Using FLEUR with PBEsol, a series of runs for BaH2 (Pnma) was made to locate the thickness of a film with (001) faces that gives a minimum direct gap of 2.877 eV to within 0.004 eV. Runs are restricted to 3.9, 7.8, 11.6 and 15.5 Å.

At 7.8 Å, the initial value is 2.805 eV. One value that is too low does not indicate how the setting should change, so 11.6 Å is tried next and gives 2.865 eV. The last step went in the right direction but not far enough, so the next run is at 15.5 Å, which gives 2.875 eV. This lies within the tolerance, so the search ends here.